Adjustment of pressure to reach the required lattice parameter c of Al4Te2SeS (P3m1)

At which pressure does the lattice parameter c of Al4Te2SeS (P3m1) come to 15.2927 Å, within 0.0600 Å? PBE+D3(BJ) calculations in VASP 6.6.1 were used to find out. No runs could be made outside the settings 0, 2, 4 and 8 GPa.

The starting point was 0 GPa. The result was 16.4699 Å. It was known that pressure usually shortens the lattice parameters. As the current value was too high, the search moved to 2 GPa, which gave 15.9323 Å.

A straight line through the last two runs reached the target at about 4.4 GPa. The nearest available setting was 4 GPa, which gave 15.6339 Å. By linear estimate from the two latest runs, the target lay near 6.3 GPa. The next run used 8 GPa and gave 15.2752 Å. This satisfied the target value, 15.2927 Å, within the tolerance. The search was stopped after four runs.

A complete log of the runs, in order of execution, follows.

```
pressure (GPa)    c (Å)
0               16.4699
2               15.9323
4               15.6339
8               15.2752
```